**Finding a crystal with a given estimated Vickers hardness among crystals of space group Pm that contain phosphorus**

Our goal is a crystal with an estimated Vickers hardness of 6.05 GPa, allowing 0.10 GPa either way. There are 9 crystals of space group Pm that contain phosphorus to choose from, and each calculation, done with PBEsol in VASP 6.6.1, covers one of them.

We start from the formation energy of the candidates, which earlier calculations provide:

\begin{tabular}{lr}
\hline
candidate & formation energy (eV/atom) \\
\hline
Al6As5P & -0.45 \\
Al2GaBP2N2 & -0.58 \\
In4AsP3 & -0.19 \\
Al3BAs2P2 & -0.29 \\
Al4AsP3 & -0.54 \\
Al7GaP8 & -0.55 \\
Ga4AsP3 & -0.37 \\
Ga4SbAs2P & -0.24 \\
GaIn3Sb3P & -0.07 \\
\hline
\end{tabular}

To choose the next candidate, we use a trend from earlier results for crystals of space group Pm that contain phosphorus: where the formation energy is higher, the estimated Vickers hardness is mostly lower.

Starting with Al3BAs2P2, we get 7.76 GPa. Too high a result points to a higher formation energy, and In4AsP3, at −0.19 eV/atom, is calculated next, yielding 4.58 GPa. A straight line through the last two results puts the target at a formation energy of about −0.24 eV/atom. Of the remaining candidates, Ga4SbAs2P comes nearest (−0.24 eV/atom), and it gives 5.97 GPa. This crystal meets the target, and we have found it after three runs.